Which of 8 crystals that contain silicon has a melting point of 685.33 K, within 30.00 K? We calculate the melting point for one candidate at a time, with PBEsol in VASP 6.6.1. Melting points come from a machine-learned potential, with a correction to PBEsol.

Here is the bulk modulus of each candidate, as known from earlier calculations.

| candidate | structure | bulk modulus (GPa) |
|---|---|---|
| NiSi | Pnma | 184.27 |
| CaSi | Cmcm | 56.86 |
| ZnSiP2 | I-42d | 92.86 |
| CoSi2 | fluorite | 194.65 |
| ZnSiAs2 | I-42d | 75.22 |
| LaSi | Pnma | 73.75 |
| CdSiAs2 | I-42d | 67.18 |
| CdCu2SiTe4 | I-42m | 55.91 |

Among crystals that contain silicon, a higher bulk modulus mostly goes with a higher melting point, as earlier results show. This guides our next pick. We start with CoSi2. The result is 1702.31 K. Too high. CdCu2SiTe4 has a lower bulk modulus, 55.91 GPa. Its result is 698.54 K. This crystal meets the target. No further calculation is needed.